# Choice of share of Cl replaced by I for a target band gap in RbCl (rock salt)

The task in this entry is to find the share of Cl replaced by I at which the band gap of RbCl (rock salt) comes to 3.944 eV, with a tolerance of 0.060 eV. I use PBEsol in Quantum ESPRESSO. Only the settings 0, 25, 50, 75 and 100 % are open to calculation.

The first run, at 0 %, gives 4.900 eV. The first run used a setting at one end of the available range, and its result was too high. Only the settings on one side of it are left, so I run 25 % next. It gives 4.324 eV. A linear estimate from the last two runs puts the target near 41 %. I run at 50 %, the closest available setting, and get 4.089 eV. Drawing a straight line through the two latest results, I expect the target at roughly 65 %. The nearest setting I can use is 75 %. It gives 3.948 eV. This is within the tolerance, so I stop here.